Adjusting biaxial strain in the (11-20) plane to reach a target minimum direct gap for NbGaC2 (P6_3mc)

This section determines the biaxial strain in the (11-20) plane for which the minimum direct gap of NbGaC2 (P6_3mc) is 0.714 eV within 0.010 eV. All runs use LAK in VASP. The calculations used crystal structures relaxed with PBEsol. Runs are available at -1.5, 0, +1.5 and +3 % and at no intermediate or further settings.

The first calculation is done at 0 % and gives 0.824 eV. The result is too high. A second run at +3 % is needed to see the direction of the change and gives 0.966 eV. A linear estimate from the last two results gives about -2.3 %. The closest setting that can be used is -1.5 %, and it gives 0.717 eV. This meets the target within the tolerance. The search stops here, with three runs made in total.